For IrO2 (rutile), the density should come to 11.894 g/cm³, within 0.006 g/cm³. Calculations with PBEsol in GPAW 26.7.0 determine the strain along [001] under uniaxial stress needed. Calculations are available only at the following settings: -4.5, -3, -1.5 and 0 %.

The first run, at 0 %, gives 11.843 g/cm³.

So far the result is too low. It is known that stretching a crystal usually lowers its density. The search therefore continues with -1.5 % and obtains 11.893 g/cm³.

That falls within the tolerance, which ends the search. It took two runs in total.